**Screening of crystals of space group I4/mmm that contain silicon for transverse speed of sound**

The objective is to find, among 13 crystals of space group I4/mmm that contain silicon, a crystal whose transverse speed of sound is 4.47 km/s within 0.10 km/s. Each candidate is calculated separately with PBEsol in the unnamed code. Earlier calculations provide the volume per atom for each candidate. These values are given in the following table.

| candidate | volume per atom (Å³) |
|---|---|
| FeSiGe | 13.06 |
| WSi2 | 13.36 |
| CrSi2 | 11.61 |
| Sr2SiO4 | 11.86 |
| W3Si4 | 13.67 |
| HfCu2Si2 | 13.86 |
| ZrCo2Si2 | 13.14 |
| NbSi2 | 14.48 |
| MoSi2 | 13.27 |
| ThFe2Si2 | 15.23 |
| Ni3PtSi4Ge4 | 14.86 |
| YPd2Si2 | 16.62 |
| Nb2Si2C3 | 11.17 |

For crystals of space group I4/mmm that contain silicon, earlier results indicate that the transverse speed of sound is mostly lower where the volume per atom is larger. This trend is used to select the next candidate.

The first candidate is MoSi2, whose transverse speed of sound comes out as 5.48 km/s. The result lies above the target, so Ni3PtSi4Ge4 is taken next because of its larger volume per atom of 14.86 Å³. It gives 2.29 km/s. A straight line through the last two results puts the target at a volume per atom of about 13.77 Å³. Of the remaining candidates, HfCu2Si2 comes nearest (13.86 Å³), and it gives 2.82 km/s. Since the result falls short of the target, the next candidate should have a smaller volume per atom. This is WSi2 (13.36 Å³), which gives 4.49 km/s. This crystal meets the target of 4.47 km/s within the tolerance and is the one sought.